### Biaxial strain in the (001) plane as a means of setting the volume per atom of Ba2ZrTiO6 (Fm-3m)

Using LAMMPS and rigid-ion Morse, a series of runs was performed on Ba2ZrTiO6 (Fm-3m) to locate the biaxial strain in the (001) plane at which its volume per atom equals 13.9 Å³ within 0.1 Å³. The available settings are limited to 0, +1.5, +3 and +4.5 %.

The value obtained at 0 %, the starting point, is 13.7 Å³.

The result up to this point is too low. Given that stretching a crystal usually gives it more volume, the setting +3 % is taken next, and it gives 14.2 Å³.

A straight line through the last two runs reaches the target at about +1.2 %. The nearest available setting, +1.5 %, gives 13.9 Å³.

This result is close enough to the target, within the stated tolerance, and the search ends at this point.